Which of these 12 crystals of three elements has a minimum direct gap of 2.8 eV, within 0.1 eV? We calculate the minimum direct gap one candidate at a time with PBEsol in the unnamed code.

Earlier calculations give the mean nearest-neighbour distance of each candidate. The table below lists them.

```
candidate,structure,mean nearest-neighbour distance (Å)
Lu2Ge2O7,Fd-3m,1.9638
Ga7InAs8,Pm,2.4563
Mg2Cd3Te5,I-4m2,2.7956
BaWSe4,I4_1/a,2.4809
YTa3O9,Pnma,1.9889
GaInS3,R32,2.4752
AlBP2,R3m,2.0760
SnC2O6,C2,1.4425
Mg2Cd3S5,I-4m2,2.4773
MgZn5Te6,Pmm2,2.6389
YNiBi,half-Heusler,2.7673
GaAlN2,Pmc2_1,1.9049
```

We can use what is known for crystals of three elements. In earlier results, those with a larger mean nearest-neighbour distance mostly had a smaller minimum direct gap, so that is how we pick.

1. For SnC2O6, the first candidate, the minimum direct gap is 3.3 eV.
2. That is too high, so the next pick has a larger mean nearest-neighbour distance: GaAlN2, at 1.9049 Å. It gives 3.0 eV.
3. Fit a straight line to the last two results and the target falls at a mean nearest-neighbour distance of roughly 2.2132 Å. We take AlBP2, with 2.0760 Å, and get 1.5 eV.
4. A straight line through the last two results puts the target at a mean nearest-neighbour distance of about 1.9277 Å. The nearest remaining candidate is Lu2Ge2O7, at 1.9638 Å, and it gives 3.6 eV.
5. A linear estimate through the last two points suggests a mean nearest-neighbour distance near 2.0065 Å. YTa3O9, with 1.9889 Å, is the nearest candidate left, and it gives 2.8 eV.

That matches the target 2.8 eV within the tolerance, so this is the crystal we wanted.